**Searching crystals that contain aluminium for a chosen formation energy**

The question was which of 13 crystals that contain aluminium reaches a formation energy of −0.59 eV/atom within 0.05 eV/atom, and we answered it by calculating one candidate at a time with PBE in VASP.

The table below lists the mean nearest-neighbour distance of each candidate, as known from earlier calculations.

| candidate | mean nearest-neighbour distance (Å) |
|---|---|
| SrAl2Ga2 (Imm2) | 2.7683 |
| LuAlN2 (I4_1/amd) | 2.0477 |
| Ti4AlCuSe8 (F-43m) | 2.4268 |
| AlCo (WC type) | 2.4674 |
| AlCu2Ru (F-43m) | 2.5633 |
| Y3Al2BN6 (P3m1) | 1.9280 |
| AlIn2N3 (P6_3mc) | 2.0349 |
| Ti4Cr2AlSn (R-3m) | 2.6696 |
| AlNiRhIr (R3m) | 2.4817 |
| Al3CoNiPt (P4mm) | 2.5227 |
| TiAl3O6 (R3) | 1.8928 |
| AlGaIn2As4 (P-4m2) | 2.5468 |
| TiTa8AlC6 (P-6m2) | 2.2932 |

Among crystals that contain aluminium, a larger mean nearest-neighbour distance has mostly gone with a higher formation energy in earlier results, and this guides which candidate to try.

The first candidate is AlNiRhIr, whose formation energy comes out as −0.23 eV/atom.

This is too high, so we turned to a crystal with a smaller mean nearest-neighbour distance: TiTa8AlC6, whose mean nearest-neighbour distance is 2.2932 Å, gives −0.57 eV/atom.

With this the target of −0.59 eV/atom is met within the tolerance, and this crystal is the answer.